We look among 9 crystals of space group C2 for one with an effective hole mass of 0.564 mₑ, to within 0.030 mₑ. Each candidate is calculated separately with PBEsol in the unnamed code.

Earlier calculations give the following values of minimum direct gap for the candidates:

```
candidate	minimum direct gap (eV)
Mg2Cd3Sn3O8	1.0
Zn3Si2GeP6	0.6
Al2Ag2SeS3	1.6
Cu2B2SeS3	1.5
ZnAg2SiSe2S2	0.8
ScPSe2S2	0.8
Al2Ag2TeSe3	1.0
Cd2Ge2AsP3	0.5
SnSiO4	2.6
```

Among crystals of space group C2, a larger minimum direct gap has mostly gone with a larger effective hole mass in earlier results, and this guides which candidate to try next.

We start with Al2Ag2TeSe3. It gives 0.283 mₑ. The result falls short, so we pick Cu2B2SeS3, with a larger minimum direct gap of 1.5 eV. Its result is 0.442 mₑ. Too low. We move to a crystal with a larger minimum direct gap, namely Al2Ag2SeS3 (1.6 eV), which gives 0.556 mₑ. This crystal meets the target of 0.564 mₑ within the tolerance, so it is the one we were looking for, found after three runs.